**Selecting among sheets that contain iodine by their electron affinity**

We searched 14 sheets that contain iodine for an electron affinity of 4.704 eV (within 0.100 eV). The electron affinity of each candidate was computed in turn with HSE06@PBE in GPAW. Before the calculations reported here, each structure was relaxed with PBE+D3(BJ). The following table collects the band gap for each candidate, as obtained in earlier calculations.

\begin{tabular}{lrr}
\hline
candidate & form & band gap (eV) \\
\hline
SbAsI6 & single layer & 2.7 \\
InAgI4 & single layer & 1.6 \\
BiSbI6 & 2 layers & 2.8 \\
Cd2AsI & single layer & 1.0 \\
BiSbSe2I2 & 2 layers & 2.0 \\
SrPbI2Br2 & single layer & 3.6 \\
LiIO4 & 2 layers & 4.0 \\
SnPbI4 & single layer & 2.8 \\
BiI3 & 2 layers & 3.1 \\
LaYI2O2 & single layer & 4.8 \\
Sb2SeSI2 & 2 layers & 2.1 \\
LiAuI4 & single layer & 1.5 \\
YBiI6 & 2 layers & 3.9 \\
LaIO & single layer & 5.3 \\
\hline
\end{tabular}

We are guided by earlier results for sheets that contain iodine, in which a larger band gap mostly came with a smaller electron affinity. We begin with SrPbI2Br2, whose electron affinity comes out at 3.571 eV. The value lies below the target, so we move to Sb2SeSI2, whose smaller band gap of 2.1 eV should help. It gives 4.369 eV. Following a straight line through the previous two results, the target lies at a band gap of about 1.5 eV. We therefore take LiAuI4, whose band gap of 1.5 eV is closest among the rest, and obtain 5.130 eV. This is too high, so we turn to a crystal with a larger band gap: BiSbSe2I2, whose band gap is 2.0 eV. It gives 4.433 eV. A linear estimate from the two latest results points to a band gap around 1.8 eV, and InAgI4 (1.6 eV) is the nearest candidate still left. It gives 4.662 eV. That result lies within the tolerance, which makes this crystal the one sought. The search took five runs in total.